### Which biaxial strain in the (0001) plane gives ZnCdO2 (P3m1) the wanted band gap

This entry records a search over biaxial strain in the (0001) plane for ZnCdO2 (P3m1). The target is a band gap of 0.28 eV, within 0.01 eV, and each run is an r2SCAN calculation in VASP. The available runs cover 0, +1.5, +3 and +4.5 % and nothing in between.

Starting at 0 %, I obtain 0.23 eV.

My first run used a setting at one end of the available range, and the value came out too low. That left only the settings on one side. I ran +1.5 % next, and it gave 0.28 eV. This result meets the target within the tolerance, and two runs were enough.